## Selecting from crystals of space group Cm that contain oxygen by effective hole mass

Our task is to find, among 12 crystals of space group Cm that contain oxygen, a crystal with an effective hole mass of 0.92 mₑ, within 0.06 mₑ. Each candidate is calculated in turn with r2SCAN, using VASP.

The following table summarises the band gap for all candidates, as obtained in earlier calculations.

```json
[
  {"candidate": "Zn5CdO6", "band gap (eV)": 0.88},
  {"candidate": "KZrTiBiO6", "band gap (eV)": 3.37},
  {"candidate": "MgNbVO6", "band gap (eV)": 2.81},
  {"candidate": "MgZnAl4O8", "band gap (eV)": 4.08},
  {"candidate": "BaSrAs2O6", "band gap (eV)": 1.62},
  {"candidate": "Ag2HgSiTe3O", "band gap (eV)": 0.54},
  {"candidate": "Mg2ZnCd3O6", "band gap (eV)": 1.05},
  {"candidate": "Nb2O5", "band gap (eV)": 2.96},
  {"candidate": "LaSc3Bi2O9", "band gap (eV)": 2.65},
  {"candidate": "Zn6Al3GaO12", "band gap (eV)": 2.07},
  {"candidate": "Mg2Zn5CdO8", "band gap (eV)": 1.33},
  {"candidate": "Mg4ZnCd2O7", "band gap (eV)": 1.84}
]
```

Our choice is guided by earlier results for crystals of space group Cm that contain oxygen, in which a larger band gap mostly went along with a larger effective hole mass.

The first candidate is LaSc3Bi2O9, and the calculation gives an effective hole mass of 1.31 mₑ.

This is too high, so a crystal with a smaller band gap is chosen next: Zn6Al3GaO12, with a band gap of 2.07 eV. It gives 1.30 mₑ.

Since the result is too high, Mg2Zn5CdO8 comes next. Its band gap of 1.33 eV is smaller. The calculation gives 0.89 mₑ.

With this result inside the tolerance, we have found the crystal we were looking for.